Which of 15 films with (10-10) faces has a maximum atomic spin moment of 2.654 μB, within 0.100 μB? The maximum atomic spin moment is calculated with r2SCAN in the unnamed plane-wave code, one candidate at a time. The structures were relaxed beforehand with PBEsol. The table lists the density of states near the Fermi level of each candidate from earlier calculations.

| candidate | crystal structure | film | DOS within 0.2 eV of the Fermi level (states/eV per atom) |
|---|---|---|---|
| Mn5Ni2Pd3Ge5(10-10) | – | 10 Å, Ni at the surface | 0.395 |
| FeSn(10-10) | P6/mmm | 7.5 Å | 0.713 |
| HfMnGe(10-10) | P-62m | 17.0 Å | 0.482 |
| HfFeGe(10-10) | P-62m | 11.2 Å | 0.572 |
| Cr2GaC(10-10) | P6_3/mmc | 7.4 Å | 0.587 |
| MnFe2(10-10) | P-3m1 | 6.8 Å | 0.828 |
| MgCo2(10-10) | P6_3/mmc | 12.3 Å | 0.665 |
| Ni(10-10) | hcp | 16.9 Å | 1.519 |
| Mn2P(10-10) | P-62m | 20.8 Å | 0.661 |
| CdCoO2(10-10) | R-3m | 5.3 Å | 0.202 |
| Co2Rh(10-10) | P-3m1 | 8.9 Å | 0.914 |
| MnPdGe(10-10) | – | 10 Å, Pd at the surface | 0.320 |
| Co(10-10) | hcp | 12.8 Å | 0.793 |
| NiCu(10-10) | R-3m | 5.7 Å | 0.816 |
| FeNi(10-10) | R-3m | 5.7 Å | 0.886 |

In earlier results for films with (10-10) faces, density of states near the Fermi level and maximum atomic spin moment mostly move in opposite directions, a higher density of states near the Fermi level coming with lower values of maximum atomic spin moment. The next candidate is chosen accordingly. For Cr2GaC(10-10), the first candidate, the maximum atomic spin moment is 2.281 μB. The value is too low, so HfMnGe(10-10) is tried next for its lower density of states near the Fermi level of 0.482 states/eV per atom. It gives 3.364 μB. By a straight line through the last two points, the target lies at a density of states near the Fermi level near 0.551 states/eV per atom. The closest candidate left, HfFeGe(10-10) at 0.572 states/eV per atom, yields 2.654 μB. The search therefore ends here with the crystal sought.